Among 11 crystals of space group I-4 that contain arsenic, we look for a volume per atom of 21.0 Å³, within 0.4 Å³. The volume per atom of each candidate is calculated in turn, with r2SCAN in the unnamed plane-wave code. To guide the search we use the mean atomic mass, already known for each candidate and listed below.

<table>
<tr><th>candidate</th><th>mean atomic mass (u)</th></tr>
<tr><td>MgCdPb2As4</td><td>106.35</td></tr>
<tr><td>Hg2GeSnAs4</td><td>111.53</td></tr>
<tr><td>CsAs4F13</td><td>37.75</td></tr>
<tr><td>MgBeSi2As4</td><td>48.65</td></tr>
<tr><td>ZnAlGaSiAs4</td><td>61.23</td></tr>
<tr><td>BAsO4</td><td>24.95</td></tr>
<tr><td>Zn2GeSnAs4</td><td>77.72</td></tr>
<tr><td>ScAsO4</td><td>30.65</td></tr>
<tr><td>Al5Sb4As</td><td>69.69</td></tr>
<tr><td>MgBeGe2As4</td><td>59.78</td></tr>
<tr><td>Mg2GeSnAs4</td><td>67.45</td></tr>
</table>

Among crystals of space group I-4 that contain arsenic, a higher mean atomic mass has mostly gone with a larger volume per atom in earlier results. This tells us where to look first.

1. For CsAs4F13, our first candidate, the calculation gives 16.9 Å³.
2. We fell short, so next comes MgBeGe2As4, whose mean atomic mass of 59.78 u is higher. Its result is 22.2 Å³.
3. Fitting a straight line through the last two points, we aim for a mean atomic mass of about 54.79 u. That leads us to MgBeSi2As4 (48.65 u), which gives 21.2 Å³.

That is within the tolerance, so this crystal is the one we wanted.